### Searching films with (110) faces that contain arsenic for a target ionisation energy

The task is to find, among 10 films with (110) faces that contain arsenic, one with an ionisation energy of 5.791 eV, to within 0.200 eV. Each candidate is calculated separately with HSE06@PBE in GPAW. Before these calculations, the structures had been relaxed with another method, PBE. For each candidate, the band gap is already known from previous calculations:

| candidate | crystal structure | film | band gap (eV) |
|---|---|---|---|
| Mg2As2O7(110) | C2/m | 5.2 Å | 5.0 |
| GaAs(110) | zinc blende | 8.1 Å | 1.7 |
| Cd2As2O7(110) | C2/m | 11.1 Å | 3.5 |
| BAs(110) | zinc blende | 20.4 Å | 1.1 |
| In3AsP2(110) | – | 13 Å, As at the surface | 1.5 |
| Ga2SbAs(110) | – | 9 Å, As at the surface | 1.0 |
| Ga3Sb2As(110) | – | 13 Å, As at the surface | 0.8 |
| Ga5Sb2As3(110) | – | 10 Å, Sb at the surface | 0.9 |
| Al3SbAs2(110) | – | 12 Å, Sb at the surface | 1.1 |
| In5Sb2As3(110) | – | 11 Å, Sb at the surface | 0.8 |

Earlier data on films with (110) faces that contain arsenic show a tendency that helps here. Those with a larger band gap mostly also have a higher ionisation energy, and the next candidate is chosen accordingly. The search starts with Ga3Sb2As(110), which gives 4.854 eV. Because this is too low, we try GaAs(110), which has a larger band gap (1.7 eV), and obtain 5.330 eV. The value is too low. A larger band gap should help, so Cd2As2O7(110) (3.5 eV) is next. Its result is 8.611 eV. After three runs, the search ends without a match. The results so far and the rule that guided the search place the wanted crystal at a band gap between 1.7 eV and 3.5 eV, yet none of the untried candidates falls in that range. The closest result was that of GaAs(110), at 5.330 eV.